Among 13 tungsten vacancies in crystals that contain silicon, one with a defect formation energy of 3.64 eV, to within 0.07 eV, is sought. Each candidate is calculated in turn with PET-MAD-S 1.6 in UPET.

Earlier calculations provide the maximum shift of a host atom of all candidates. They are listed here.

| candidate | crystal structure | defect | max. shift of a host atom (Å) |
|---|---|---|---|
| WMoSi2Ge2 | P4mm | W vacancy, cell of 23 atoms | 0.068 |
| W3MoSi8 | Cmmm | W vacancy (site 1 of 2), cell of 35 atoms | 0.048 |
| WSiC2 | P3m1 | W vacancy (site 2 of 2), cell of 31 atoms | 0.324 |
| WSiGe | I4mm | W vacancy, −1% biaxial strain in the (001) plane, cell of 26 atoms | 0.142 |
| TaW2Si6 | Fmmm | W vacancy, cell of 26 atoms | 0.049 |
| WMoSi4 | P2 | W vacancy (site 2 of 3), cell of 35 atoms | 0.095 |
| TiWSi4 | F222 | W vacancy, cell of 35 atoms | 0.137 |
| W4Si7Ge | Amm2 | W vacancy (next to 3 Ge and 7 Si), cell of 35 atoms | 0.205 |
| TaW3Si8 | Pmmm | W vacancy (site 1 of 2), cell of 23 atoms | 0.045 |
| W3Si5Ge | Fmm2 | W vacancy (next to 3 Ge and 7 Si), cell of 26 atoms | 0.206 |
| W2Si3Ge | Cmmm | W vacancy (next to 10 Si), cell of 23 atoms | 0.043 |
| WMo2Si6 | C222 | W vacancy, cell of 35 atoms | 0.084 |
| TiNbW2Si4 | Pmm2 | W vacancy (next to 6 Si, 4 Ti and 2 W), cell of 31 atoms | 0.099 |

The choice among tungsten vacancies in crystals that contain silicon is guided by earlier results. Within tungsten vacancies in crystals that contain silicon, a larger maximum shift of a host atom mostly comes with a lower defect formation energy.

The first candidate is the W vacancy in TaW2Si6, with a defect formation energy of 3.92 eV. Too high, so the search moves to a larger maximum shift of a host atom. The W vacancy in WMo2Si6, with 0.084 Å, gives 2.36 eV. The result falls short of the target. The W vacancy in WMoSi2Ge2, whose maximum shift of a host atom is smaller at 0.068 Å, follows and gives 2.75 eV. Over three runs, no crystal with the wanted maximum shift of a host atom was found. The rule guiding the search, together with the results, puts this value between 0.049 Å and 0.068 Å. None of the untried candidates lies in that interval. The W vacancy in TaW2Si6 came closest, at 3.92 eV.